At which biaxial strain in its plane does PtSeS (single layer) have a band gap of 1.21 eV? Tolerance 0.01 eV. Runs use GFN1-xTB in tblite. We can compute at 0, +1, +2 and +3 % and at no other settings.

At 0 % the value is 1.24 eV.

Too high at the first run, which sat at the edge of the settings. So we can only go one way. The next run uses +1 %. Result: 1.22 eV. That is within the tolerance. We stop here.